Which of 11 crystals that contain tellurium had a degree of spin polarisation near the Fermi level of 80 %, within 3 %? To find out, we calculated the degree of spin polarisation near the Fermi level of one candidate at a time, using LDA in VASP 6.6.1.

Earlier calculations had given us the mean nearest-neighbour distance for each candidate. The table below lists them.

<table>
<tr><th>candidate</th><th>structure</th><th>mean nearest-neighbour distance (Å)</th></tr>
<tr><td>CeTe</td><td>rock salt</td><td>3.0956</td></tr>
<tr><td>GaFeAg2Te4</td><td>I-4</td><td>2.5464</td></tr>
<tr><td>MnHgTeSe</td><td>R-3m</td><td>2.6804</td></tr>
<tr><td>CeTe</td><td>zinc blende</td><td>3.0323</td></tr>
<tr><td>MnZnTe2</td><td>R3m</td><td>2.6177</td></tr>
<tr><td>MnZnTeSe</td><td>R-3m</td><td>2.6004</td></tr>
<tr><td>MnTe</td><td>rock salt</td><td>2.7289</td></tr>
<tr><td>MnCdTeSe</td><td>R-3m</td><td>2.6543</td></tr>
<tr><td>Zr6MnTe2</td><td>P-62m</td><td>2.7684</td></tr>
<tr><td>SmTe</td><td>NiAs type</td><td>3.1687</td></tr>
<tr><td>CeTe</td><td>CsCl type</td><td>3.2528</td></tr>
</table>

We used a trend seen in earlier results for crystals that contain tellurium: those with a larger mean nearest-neighbour distance mostly had a higher degree of spin polarisation near the Fermi level. This guided which candidate we picked.

We started with SmTe. Its degree of spin polarisation near the Fermi level was 98 %.

Since the value was too high, the next candidate needed a smaller mean nearest-neighbour distance. We took CeTe (zinc blende) (3.0323 Å), which gave 81 %.

This crystal met the target of 80 % within the tolerance, so we stopped.